We search among 8 crystals that contain niobium for one with an effective hole mass of 0.53 mₑ. A difference of 0.10 mₑ is allowed. Each candidate is calculated in turn with PBE in VASP.

The table shows the band gap for each candidate. These values come from earlier calculations.

| candidate | band gap (eV) |
|---|---|
| Sc2TaNbO8 (Pmmm) | 2.181 |
| NbAu3Se2S2 (Cmm2) | 0.429 |
| NbBiO4 (Pmn2_1) | 3.298 |
| Na2NbSbO6 (P4/mmm) | 0.794 |
| LuNbSiGeO8 (I-4m2) | 2.855 |
| Y2ScNbO7 (Cm) | 4.186 |
| NbGaPb2O6 (P4/mmm) | 1.286 |
| Na3LiNb2Sb2O12 (R3) | 2.475 |

We choose the next candidate with a rule from earlier results. For crystals that contain niobium, the effective hole mass is mostly larger when the band gap is larger.

The first candidate is Na3LiNb2Sb2O12. Its effective hole mass comes out as 3.30 mₑ. The result is too high. A crystal with a smaller band gap should help. We choose NbAu3Se2S2, at 0.429 eV, and get 0.48 mₑ. This is the crystal we want. It took two runs to find it.